# Reaching a target maximum zone-centre phonon frequency without LO shift in LiGaAsCl (I2_12_12_1) by adjusting the biaxial strain in the (010) plane

The target is a maximum zone-centre phonon frequency without LO shift of 318.10 cm⁻¹ for LiGaAsCl (I2_12_12_1), with a tolerance of 0.90 cm⁻¹. Runs with PBE in the unnamed code are made at different values of the biaxial strain in the (010) plane until it is met. The accessible settings are limited to -2, -1, 0, +1 and +2 %.

At 0 %, the first calculation gives 315.48 cm⁻¹. Since the value is too low and one run gives no trend, a further run follows at -2 %. It gives 324.83 cm⁻¹. Drawing a straight line through the two latest points places the target near -0.6 %. The run is made at -1 %, the nearest available setting, and gives 320.08 cm⁻¹. No available setting meets the target of 318.10 cm⁻¹. The results for -1 % and 0 % lie on either side of it. -1 % comes closest, at 320.08 cm⁻¹. Linear interpolation places the target near -0.6 %.